For ReWO6 (P4/mmm), we are looking for the pressure that gives a lattice parameter c of 3.810 Å within 0.002 Å. Each run is a PBE calculation in VASP 6.6.1. We can carry out the calculations at 0, 3, 6 and 9 GPa, and at no other settings.

We started at 9 GPa and got 3.768 Å. So far the result is too low. Since pressure usually shortens the lattice parameters, we moved to 6 GPa next, and that gave 3.781 Å. A linear estimate from the last two runs points to about −0.7 GPa. The nearest available setting is 0 GPa, and it gives 3.811 Å. We are now within the tolerance of the target, so no further runs are needed. In total the search took three runs.